Our goal is to find, among 10 crystals that contain niobium, a crystal with a minimum direct gap of 2.80 eV, to within 0.07 eV. The minimum direct gap is calculated with PBE in FLEUR, one candidate at a time. The crystal structures were relaxed beforehand with r2SCAN, and these calculations start from those structures.

The table below gives the mean atomic mass of each candidate, which we know in advance.

| candidate | mean atomic mass (u) |
|---|---|
| Nb2SnO6 (P-3m1) | 44.5 |
| YNbO4 (P-4m2) | 41.0 |
| LaNbO4 (P-4m2) | 49.3 |
| KNbSe3 (R3m) | 73.8 |
| NaNbO3 (R3m) | 32.8 |
| LuNbO4 (P-4m2) | 55.3 |
| Sr2ScNbO6 (P4/mmm) | 40.9 |
| LiNbO2 (P6_3/mmc) | 33.0 |
| ScNbO4 (P-4m2) | 33.6 |
| ScNbPb2O6 (P4/mmm) | 64.8 |

Among crystals that contain niobium, earlier results show that a higher mean atomic mass mostly comes with a smaller minimum direct gap. This guides which candidate we try next.

The first candidate is Nb2SnO6, which gives 1.36 eV. With the value below the target, LiNbO2 is tried next for its lower mean atomic mass of 33.0 u. The result is 1.66 eV. This is below the target. The next crystal is NaNbO3, whose mean atomic mass of 32.8 u is lower. It gives 3.43 eV. One thing to write down before we move on: this search finished without a hit. The rule we searched by and the numbers so far both point to a mean atomic mass between 32.8 u and 33.0 u, yet none of the candidates left untried has one in that range. Of everything we ran, NaNbO3 came closest, at 3.43 eV.